### Search over share of S replaced by Te for a target band gap in Mo2SeS3 (single layer)

Calculations with PBEsol in VASP serve to locate the share of S replaced by Te at which Mo2SeS3 (single layer) reaches a band gap of 1.283 eV, within 0.010 eV. Runs are possible at 0, 16.7, 66.7, 83.3 and 100 % only, so the answer has to be one of these settings.

Starting at 0 %, the calculation gives 1.727 eV. A value above the target came from the very first run, which used an extreme setting. Only the settings on the opposite side are left, and 66.7 % is tried next, giving 1.277 eV. With this value inside the tolerance, the search stops after two runs. By interpolating between the runs, the setting that gives exactly 1.283 eV comes to about 65.8 %.